Calculations with r2SCAN in the unnamed plane-wave code serve to find the strain along [0001] under uniaxial stress that brings the c-axis product of resistivity and mean free path of MgB2 (P6/mmm) to 10.46 ×10⁻¹⁶ Ω m², to within 0.10 ×10⁻¹⁶ Ω m². Calculations are available only at -1.6, -0.8, 0, +0.8 and +1.6 %, so the answer must be chosen from these settings.

A first calculation at 0 % yields 10.99 ×10⁻¹⁶ Ω m². The value is too high so far, and the direction of change is not yet known, so +0.8 % is tried next. The result is 11.57 ×10⁻¹⁶ Ω m². A straight line through the two latest results gives about -0.73 % for the target. The nearest available setting, -0.8 %, yields 10.51 ×10⁻¹⁶ Ω m². The result is within the tolerance, which ends the search after three runs.